**The ionisation energy of films that contain nitrogen: a search for a given value**

Which of 9 films that contain nitrogen has an ionisation energy of 7.256 eV, within 0.100 eV, is examined here with HSE06@PBE in GPAW, the ionisation energy being calculated for one candidate at a time. The geometries used here had been obtained beforehand by relaxation with PBE. For each candidate, the band gap obtained in earlier calculations is given in the table below.

<table>
<tr><th>candidate</th><th>crystal structure</th><th>film</th><th>band gap (eV)</th></tr>
<tr><td>AlGa5N6(10-10)</td><td>P31m</td><td>4.8 Å</td><td>2.5</td></tr>
<tr><td>NaNO2(010)</td><td>Imm2</td><td>11.0 Å</td><td>4.0</td></tr>
<tr><td>YAl3N4(010)</td><td>Cm</td><td>8.2 Å</td><td>3.0</td></tr>
<tr><td>YAlGaN3(100)</td><td>P2_1</td><td>10.2 Å</td><td>2.9</td></tr>
<tr><td>NbN(110)</td><td>I4_1md</td><td>7.2 Å</td><td>0.5</td></tr>
<tr><td>Si2N2O(010)</td><td>Cmc2_1</td><td>5.5 Å</td><td>4.0</td></tr>
<tr><td>Li4IN(11-20)</td><td>R-3m</td><td>3.9 Å</td><td>2.4</td></tr>
<tr><td>AlN(10-10)</td><td>P6_3/mmc</td><td>8.6 Å</td><td>2.9</td></tr>
<tr><td>Lu2Si3N4O3(100)</td><td>P-42_1m</td><td>11.4 Å</td><td>2.7</td></tr>
</table>

Among films that contain nitrogen, a larger band gap has been found in earlier results to go mostly with a higher ionisation energy, and the selection was guided accordingly. Calculation of Lu2Si3N4O3(100) as the first candidate yields 5.591 eV. This result is too low, so a crystal with a larger band gap is taken next: Si2N2O(010), with a band gap of 4.0 eV. It gives 7.302 eV. The target of 7.256 eV is reached within the tolerance, and the search was completed after two runs with this crystal.